We search for the biaxial strain in the (110) plane that sets the volume per atom of TiPtGe (half-Heusler) to 17.921 Å³ within 0.060 Å³. Each run uses PBEsol in SIESTA. Calculations are available only at -3, -1.5, 0, +1.5 and +3 %.

We start at 0 %. This gives 17.422 Å³.

The current result is too low. It is known that stretching a crystal usually gives it more volume. This points to +3 %, which yields 17.945 Å³. The search is complete after two runs, as this result lies within the tolerance.